### Matching a required elastic constant C12 within a set of crystals of four elements

An elastic constant C12 of 121.3 GPa, with a tolerance of 5.0 GPa, is to be found among 12 crystals of four elements. Each candidate is calculated separately with r2SCAN+rVV10 in the unnamed code.

Values of volume per atom known from earlier calculations are listed below for each candidate:

| candidate | structure | volume per atom (Å³) |
|---|---|---|
| Ba2TiPbO6 | P4mm | 14.3 |
| YSc2AlO6 | R3 | 11.4 |
| HfAl2PbO6 | P4/mmm | 10.1 |
| Ba3BPO3 | P6_3/mmc | 22.0 |
| CaHfAl2O6 | P4/mmm | 9.6 |
| Sr2HfPbO6 | Fm-3m | 14.4 |
| ScAlIn2O6 | P-6m2 | 11.8 |
| Li2ZrWO6 | P4/m | 11.6 |
| GaIn3Se3S | P3m1 | 27.4 |
| ZnGe2SnO5 | P3m1 | 14.6 |
| ZrTiPb2O6 | P4/mmm | 13.2 |
| Ba2TiPbO6 | Fm-3m | 14.0 |

The choice was guided by a trend seen in earlier results for crystals of four elements: a larger volume per atom mostly comes with a lower elastic constant C12. Starting with Ba2TiPbO6 (Fm-3m), a value of 93.6 GPa is found. To bring the result up, Li2ZrWO6 was tried, having a smaller volume per atom of 11.6 Å³. It gives 118.3 GPa. This crystal is thus the one that was sought, found after two runs.